Finding a mean nearest-neighbour distance match among crystals that contain molybdenum

Target: mean nearest-neighbour distance of 2.1464 Å, tolerance 0.0200 Å, among 10 crystals that contain molybdenum. Mean nearest-neighbour distance is computed per candidate, using r2SCAN+SOC in the unnamed code. The table lists the known mean atomic mass of each candidate.

<table>
<tr><th>candidate</th><th>structure</th><th>mean atomic mass (u)</th></tr>
<tr><td>TaWMo4</td><td>Cmmm</td><td>125</td></tr>
<tr><td>TaMoCN</td><td>Pmm2</td><td>76</td></tr>
<tr><td>PdMoSi2</td><td>P4/mmm</td><td>65</td></tr>
<tr><td>ZrMo3N4</td><td>Cmmm</td><td>54</td></tr>
<tr><td>Ta3MoC4</td><td>Pmmm</td><td>86</td></tr>
<tr><td>WMoSn2O10</td><td>Pm</td><td>48</td></tr>
<tr><td>Pt5Mo</td><td>P-62m</td><td>179</td></tr>
<tr><td>MoSiGe</td><td>I4mm</td><td>66</td></tr>
<tr><td>Nb4MoC2N3</td><td>P-6m2</td><td>53</td></tr>
<tr><td>VMoSiGe3</td><td>Cm</td><td>65</td></tr>
</table>

Among crystals that contain molybdenum, earlier results link a higher mean atomic mass to a larger mean nearest-neighbour distance in most cases. The search uses this to pick the next candidate. Starting point VMoSiGe3, result 2.6177 Å. Result too high. Next candidate WMoSn2O10, mean atomic mass 48 u, lower than before. Result 1.8393 Å. A straight line through the last two results puts the target at a mean atomic mass of about 55 u. Closest remaining: ZrMo3N4 (54 u), giving 2.1536 Å. The result is close enough to 2.1464 Å, so this crystal is the one. Search finished.